# A target change in volume per atom among point defects in crystals that contain sulfur

The task is to find, among 16 point defects in crystals that contain sulfur, a crystal whose change in volume per atom is 3.81 % to within 0.20 %. Candidates are computed one by one with MACE-MPA-0 in MACE.

Earlier calculations give the following values of distance to the site's neighbours for the candidates.

```
candidate,crystal structure,defect,mean distance to neighbours (Å)
ScTlS2,P6_3/mmc,"Hg-doped, +1% biaxial strain in the (0001) plane, cell of 32 atoms",2.72
Sn5Se3S2,C2/m,"Sb-doped, cell of 30 atoms",3.07
Cu2ZnSnS4,I-42m,"Pd-doped, cell of 32 atoms",2.40
ZnS,R3m,"Li-doped, cell of 30 atoms",2.40
Zn4Cd2Te3S3,Cm,"Ga-doped, cell of 36 atoms",2.51
Cd3SeS2,P-3m1,"N-doped, cell of 24 atoms",2.46
La3SO3,R-3,"Sb-doped, cell of 28 atoms",3.17
MgZnCd2S4,P3m1,"Cu-doped, cell of 32 atoms",2.39
LiScS2,P3m1,"N-doped, cell of 36 atoms",2.04
Sn2TeS3,R-3m,"As-doped, cell of 24 atoms",2.74
Zn3Cd8HgSe10S2,P1,"Sb-doped, cell of 24 atoms",2.69
Be3Cd2TeS4,R3m,"As-doped, cell of 30 atoms",2.24
ReTeS,F-43m,"Ta-doped, cell of 24 atoms",2.40
Be3CdSe3S,R3m,"N-doped, cell of 32 atoms",1.66
Ag2HgSnSe2S2,C2,"As-doped, cell of 32 atoms",2.58
Sc2SO2,P6_3/mmc,"Hf-doped, cell of 30 atoms",2.10
```

For point defects in crystals that contain sulfur, previous results suggest that the change in volume per atom is mostly larger where the distance to the site's neighbours is larger. The choice is guided by this.

The first candidate is Li-doped ZnS, with a change in volume per atom of 1.07 %. That is too low, so next we take a crystal with a larger distance to the site's neighbours: Sb-doped Sn5Se3S2, whose distance to the site's neighbours is 3.07 Å. It gives 2.85 %. The result lies below the target. We therefore move to Sb-doped La3SO3, with a larger distance to the site's neighbours of 3.17 Å, and obtain 3.89 %. That matches 3.81 % within the tolerance, so this crystal is the one sought, found after three runs.